This search looked for a crystal among 14 crystals of space group Pmma with a bulk modulus of 116.82 GPa, within 8.00 GPa. The bulk modulus was computed one candidate at a time, with PET-MAD-S 1.6 in UPET.

The table below lists the volume per atom of each candidate, taken from earlier calculations.

```
candidate   volume per atom (Å³)
TaNbPd2                    16.49
SiGe                       21.40
Pt2SiGe                    15.45
Na2Mg2SbAs                 25.00
HfWO5                      12.55
ZrTaV4                     15.75
Cu3AuSn4                   19.88
HfTiGe2                    17.18
NbWAsC                     14.18
VWB4                        8.25
NbWCO                      11.15
SrCd4Ir                    23.75
VMoC2                       9.91
GeSn                       29.11
```

The choice was guided by earlier results for crystals of space group Pmma, in which a larger volume per atom was mostly found together with a lower bulk modulus.

1. The first calculation was for NbWCO, and the result was 241.01 GPa.
2. This was too high, so a crystal with a larger volume per atom was chosen next: Cu3AuSn4, whose volume per atom was 19.88 Å³. It gave 81.92 GPa.
3. A straight line through the last two results put the target at a volume per atom of about 17.96 Å³. Of the remaining candidates, HfTiGe2 came closest, with 17.18 Å³, and it gave 114.34 GPa.

This crystal was therefore the one sought, found after three runs.